Crystals of two elements: locating a target formation energy

Given 11 crystals of two elements, we look for one whose formation energy equals −1.711 eV/atom within 0.090 eV/atom, calculating candidates one by one with LDA in the unnamed code. For all candidates, the mean atomic mass is available beforehand:

```
candidate,structure,mean atomic mass (u)
ZrAl3,Pm-3m,43.04
MoPt2,Immm,162.04
TaC,rock salt,96.48
NaCl,zinc blende,29.22
V2O5,Pmmn,25.98
PbSe,zinc blende,143.09
Li2O2,P6_3/mmc,11.47
CdSe,rock salt,95.69
ZrSi2,Cmcm,49.13
HfO2,cotunnite,70.16
Zn3N2,Ia-3,44.83
```

Earlier results for crystals of two elements show that those with a higher mean atomic mass mostly have a higher formation energy. This guides the choice of the next candidate.

The first candidate is Zn3N2. Its formation energy comes out as −0.102 eV/atom. This result is too high. A crystal with a lower mean atomic mass is tried next. That is Li2O2, with a mean atomic mass of 11.47 u. It gives −1.685 eV/atom. The condition is satisfied, and the search is complete after two runs.